# A search among crystals of space group C2/m for a prescribed density

The target is a density of 4.527 g/cm³, within 0.100 g/cm³, among 9 crystals of space group C2/m. The density is obtained for one candidate at a time from LAK calculations in VASP 6.6.1.

The table below lists the candidates together with their mean atomic masses, which are already known.

| candidate | mean atomic mass (u) |
|---|---|
| ZnGe2O3 | 43.11 |
| Al3Cu | 36.12 |
| Ba2BiSbO6 | 70.14 |
| ZnPb2O3 | 87.96 |
| Mo6C5 | 57.80 |
| Li5TaSe5 | 55.50 |
| ZnSn2O3 | 58.47 |
| Sc2Ge2O7 | 31.56 |
| Pb2SO5 | 65.81 |

Among crystals of space group C2/m, a higher mean atomic mass has mostly gone with a higher density in earlier results, and the search makes use of this.

The first candidate is ZnSn2O3, whose density comes out as 5.677 g/cm³. With the value too high, ZnGe2O3 is chosen next for its lower mean atomic mass of 43.11 u. Its result is 5.065 g/cm³. This is too high, so a crystal with a lower mean atomic mass is taken next: Al3Cu, whose mean atomic mass is 36.12 u. It gives 4.034 g/cm³. The search ends here without a match. Taken together with the guiding rule, the results so far place the mean atomic mass of the wanted crystal between 36.12 u and 43.11 u, yet none of the untried candidates falls in this interval. The closest result, obtained after three runs, was that of Al3Cu, at 4.034 g/cm³.